We determine the pressure at which Ti (fcc) attains a density of states near the Fermi level of 1.58 states/eV per atom to within 0.01 states/eV per atom, using PBEsol in the unnamed plane-wave code. Only the settings 0, 4, 8 and 12 GPa are admissible for the calculations.

At 0 GPa, the initial calculation yields 1.65 states/eV per atom. The first run used a setting at one end of the available range and gave a value above the target, so only settings on one side remain. The next run, at 8 GPa, gives 1.52 states/eV per atom.

A linear estimate from the last two points places the target near 4.3 GPa. We run the closest setting, 4 GPa, and obtain 1.58 states/eV per atom. This value falls inside the tolerance, which concludes the search.

All runs described above are listed below in the order performed.

```
pressure (GPa)  DOS within 0.2 eV of the Fermi level (states/eV per atom)
0                                                                    1.65
8                                                                    1.52
4                                                                    1.58
```